Finding the shear strain between [110] and [001] that gives Mg2FeH6 (Fm-3m) a chosen mean nearest-neighbour distance

The task is to find the shear strain between [110] and [001] at which Mg2FeH6 (Fm-3m) has a mean nearest-neighbour distance of 1.687 Å, within 0.001 Å. The calculations use r2SCAN in VASP. Runs are possible only at 0, +2.25, +4.5 and +6.75 %.

The search begins at +4.5 %, which gives 1.692 Å. The value is above the target. With one point the direction is unknown. A second run at +2.25 % gives 1.696 Å. The linear estimate from the last two runs is about +7.3 %. The next run uses the nearest available setting, +6.75 %, and gives 1.687 Å. This is within the tolerance of the target. The search ends with three runs in total.